Searching crystals that contain hafnium for a chosen formation energy

Among 17 crystals that contain hafnium, we look for a formation energy of −2.1970 eV/atom, within 0.1000 eV/atom. Calculations with LDA in VASP handle one candidate at a time.

Earlier calculations already give the volume per atom of each candidate. The table below lists them.

```
candidate              volume per atom (Å³)
Hf2SnPbO6 (Amm2)                       13.7
Hf2GeN4 (P2_1/m)                       14.2
Sr2ZrHfO6 (I4/m)                       13.3
SrHfP2 (R-3m)                          21.4
HfTi2WO8 (Cm)                          12.4
BaSrHfSnO6 (P4mm)                      13.5
Zr2HfFe (P4/mmm)                       17.9
ZrHfN2 (P-3m1)                         11.4
HfGeO4 (Cmmm)                          10.7
ZrHf2TiN4 (Cm)                         10.8
HfTiO4 (P2/c)                          12.3
SrZrHfPbO6 (F-43m)                     13.7
HfRhBi (half-Heusler)                  20.8
Hf2TiTaO8 (Pmm2)                       10.2
ZrHfCo4Si2Ge2 (Amm2)                   13.3
Hf2CN (Pmmn)                           11.6
LaHfPt2 (Amm2)                         20.6
```

For crystals that contain hafnium, the volume per atom and the formation energy tend to rise together. Earlier results show that a larger volume per atom mostly means a higher formation energy. The search follows that hint.

We start with ZrHfCo4Si2Ge2. The calculation gives −0.7276 eV/atom.

This is above the target. A candidate with a smaller volume per atom should help, and Hf2TiTaO8 has one, at 10.2 Å³. Its result is −3.5509 eV/atom.

Following a straight line through the last two points leads to a volume per atom of about 11.7 Å³. Among the remaining crystals, Hf2CN is closest, at 11.6 Å³. It yields −1.6865 eV/atom.

By a linear estimate, the target sits at a volume per atom of about 11.2 Å³. The best match left is ZrHfN2, whose volume per atom is 11.4 Å³. The calculation gives −2.1624 eV/atom.

It lies within the tolerance, so this is the crystal that was sought. The search took four runs.